We want the pressure at which HfSeS (P-3m1) has a volume per atom of 20.568 Å³, to within 0.100 Å³. The runs below use LDA in VASP. Keep in mind that the calculations are available at 0, 2, 4 and 8 GPa and at no other settings.

The first run, at 8 GPa, gives 19.228 Å³.

The current value is too low, and pressure lowers the volume per atom. This points to 4 GPa as the next setting. The run gives 20.268 Å³.

A straight line through the last two runs reaches the target at about 2.8 GPa. The nearest available setting is 2 GPa, which gives 20.965 Å³.

No setting meets the tolerance. The target of 20.568 Å³ lies between the results for 2 GPa and 4 GPa, which are neighbours among the available settings, but neither is close enough. The closest is 4 GPa, at 20.268 Å³. A straight line between the two results reaches the target at about 3.1 GPa.